# Finding the biaxial strain in the (001) plane that gives Ti3Zn (Pmm2) a target strain normal to the plane

Runs with PBEsol in GPAW are used to find the biaxial strain in the (001) plane at which the strain normal to the plane of Ti3Zn (Pmm2) equals −1.276 % within 0.100 %. Calculations are available only at the following settings: -1.5, -0.75, +0.75 and +1.5 %.

The search begins at −0.75 %, with a result of 0.674 %. The value so far is too high. Since a crystal that is stretched in a plane usually gets thinner across it, the next run moves to +1.5 %, which gives −1.246 %. That falls within the tolerance, which ends the search. It took two runs in total.